The volume per atom of Mg2Cd2SeS3 (Cmmm) as a function of biaxial strain in the (010) plane

We search for the biaxial strain in the (010) plane that brings the volume per atom of Mg2Cd2SeS3 (Cmmm) to 18.9 Å³, with a tolerance of 0.1 Å³. Each run uses PET-OMAD-S in UPET. The calculations can be set up for the following settings and no others: -2, -1, 0, +1 and +2 %.

At -1 %, the first calculation yields 19.1 Å³. So far the result is too high. We know that stretching a crystal usually gives it more volume. This points to -2 % as the next setting, which gives 18.9 Å³. This falls within the tolerance. The search is complete after two runs.